This section determines the biaxial strain in the (111) plane at which the density of BaB6 (Pm-3m) reaches 4.382 g/cm³, within 0.010 g/cm³. The answer is obtained from PBEsol calculations in Quantum ESPRESSO. The available runs are restricted to the settings -1.5, 0, +1.5 and +3 %.

The first run, at -1.5 %, gives 4.479 g/cm³.

As the current value is too high and stretching a crystal usually lowers its density, the search moves to 0 %. The result there is 4.384 g/cm³.

The value is within the tolerance of the target, so the search stops here, after two runs in total.